### Candidates from crystals of space group P-62m that contain boron with a prescribed elastic constant C11

Which of 10 crystals of space group P-62m that contain boron has an elastic constant C11 of 253.67 GPa within 9.00 GPa? To answer this, candidates were calculated one after another using MACE-MPA-0 as implemented in MACE. The following table lists, for each candidate, the formation energy established in earlier calculations.

| candidate | formation energy (eV/atom) |
|---|---|
| Ni6Pb2B | 0.0571 |
| Ni6BAs2 | -0.2605 |
| Ni6Sn2B | -0.1723 |
| HfRuB | -0.7433 |
| HfFeB | -0.6167 |
| HfCoB | -0.6705 |
| HfMnB | -0.6064 |
| Ga2Ni6B | -0.3228 |
| CoMoB | -0.3959 |
| FeMoB | -0.3360 |

The choice of the next candidate draws on earlier results for crystals of space group P-62m that contain boron, in which a higher formation energy was mostly accompanied by a lower elastic constant C11.

1. For FeMoB, taken first, the result is 397.29 GPa.
2. This is too high, so a crystal with a higher formation energy was chosen next: Ni6Pb2B, with a formation energy of 0.0571 eV/atom. It gives 115.09 GPa.
3. From the last two results, a linear estimate gives a formation energy of approximately -0.1359 eV/atom. Among the candidates not yet calculated, Ni6Sn2B (-0.1723 eV/atom) is nearest, and its value is 192.47 GPa.
4. A straight line through the last two results puts the target at a formation energy of about -0.3537 eV/atom. Of the remaining candidates, Ga2Ni6B comes closest (-0.3228 eV/atom), and it gives 257.99 GPa.

This crystal is therefore the one sought, and the search ends here.